To find a crystal with a mean nearest-neighbour distance of 2.29 Å (within 0.04 Å) among 13 crystals of three elements, I ran PBEsol calculations in Quantum ESPRESSO, one candidate after another. The mean atomic mass of every candidate is already known and is listed below.

| candidate | structure | mean atomic mass (u) |
|---|---|---|
| Mg2CdN2 | P-3m1 | 37.81 |
| BaZnO2 | R-3m | 58.68 |
| Rb4HCl3 | Imma | 56.15 |
| GaFe2Co | Heusler | 60.09 |
| ZnCu2Hg | Pmmm | 98.27 |
| Fe3RuSi4 | R3 | 47.62 |
| Al2GaN3 | P3m1 | 27.62 |
| TaIrSi2 | Pmc2_1 | 107.33 |
| GeSnO4 | I4_1md | 42.56 |
| Al3InP4 | R3m | 39.96 |
| Na2BrCl | P4/mmm | 40.33 |
| CrAl3O6 | R3 | 22.89 |
| Si3Ge3P8 | P-6 | 39.28 |

Past results for crystals of three elements show the mean atomic mass and mean nearest-neighbour distance rising together for the most part, with a higher mean atomic mass generally meaning a larger mean nearest-neighbour distance. That shaped the order of the search. I started with CrAl3O6, which came out at 1.87 Å. Too low, so I moved to a crystal with a higher mean atomic mass, namely Fe3RuSi4 (47.62 u), which gave 2.28 Å. This crystal fits the target, so no further candidates needed checking.